The search determines the pressure at which the net spin moment per atom of ScNbFe4 (P-6m2) reaches 0.962 μB to within 0.006 μB, using PBE calculations in GPAW. Values exist only at 0, 2.5, 5 and 7.5 GPa, with no intermediate settings.

Run one, at 0 GPa, gives 0.978 μB. A value above the target at the outermost setting leaves settings on one side only. The next, 2.5 GPa, yields 0.949 μB. Neither 0 GPa nor 2.5 GPa, adjacent among the available settings, gives a result within the tolerance of the target value, although the target of 0.962 μB lies between them. The best available is 2.5 GPa, at 0.949 μB. The straight line joining the two results meets the target at about 1.4 GPa.